Finding the biaxial strain in the (0001) plane that gives WMoTeSe3 (P3m1) a chosen density

The density of WMoTeSe3 (P3m1) is to be brought to 8.598 g/cm³, within 0.020 g/cm³, by a suitable choice of biaxial strain in the (0001) plane. The calculations use PBE+D3(BJ) in GPAW 26.7.0. Runs are possible at -1, 0, +1 and +2 %, and not at any setting in between.

The first run, at -1 %, gives 8.734 g/cm³. Here the value is too high, and stretching a crystal usually lowers its density. This points to +1 % as the next setting, which yields 8.460 g/cm³. Following a straight line through the last two runs, the target lies near 0.0 %. The next run uses 0 %, the nearest setting, and gives 8.595 g/cm³. With 8.595 g/cm³ at 0 %, the target is reached. In total, three runs were made.